## Picking out a crystal of wanted electron affinity from films that contain selenium

Among 14 films that contain selenium, we look for an electron affinity of 4.101 eV within 0.070 eV. Candidates are run one after another with PBEsol in SIESTA 5.4.2.

For each candidate, the band gap from earlier calculations is as follows.

| candidate | crystal structure | film | band gap (eV) |
|---|---|---|---|
| ZnCdSeS(11-20) | P3m1 | 4.0 Å | 2.9 |
| SnPbSe2(100) | P4/nmm | 8.7 Å | 0.8 |
| Mg2GeSe3(11-20) | P-3m1 | 3.9 Å | 2.2 |
| ZnCdSe2(11-20) | R3m | 6.2 Å | 1.9 |
| GaInTl2Se4(110) | P2/m | 6.8 Å | 1.3 |
| TeSe5(100) | C2 | 21.0 Å | 0.5 |
| ZrSiSeO3(110) | – | 9 Å, Se at the surface | 1.2 |
| Pb6SeS5(10-10) | P-3m1 | 7.3 Å | 0.9 |
| HfPt2TeSe5(010) | Cm | 3.8 Å | 0.5 |
| Nb2SeCO2(100) | P2_1 | 10.9 Å | 0.6 |
| SiSnSeO3(010) | – | 9 Å, Se at the surface | 0.7 |
| ZrHfSeO3(010) | – | 10 Å, Se at the surface | 1.9 |
| Mg2ZnHgSe4(010) | Cm | 4.2 Å | 2.6 |
| ZrHfSe4(100) | I-4m2 | 7.9 Å | 0.3 |

Earlier results for films that contain selenium show that those with a larger band gap mostly have a smaller electron affinity. This guides the choice of candidates.

The first candidate is ZrSiSeO3(110), with an electron affinity of 4.221 eV.

The value lies above the target. Next is GaInTl2Se4(110), whose band gap of 1.3 eV is larger, and it gives 4.166 eV.

That matches the target of 4.101 eV, and the search among crystals stops here.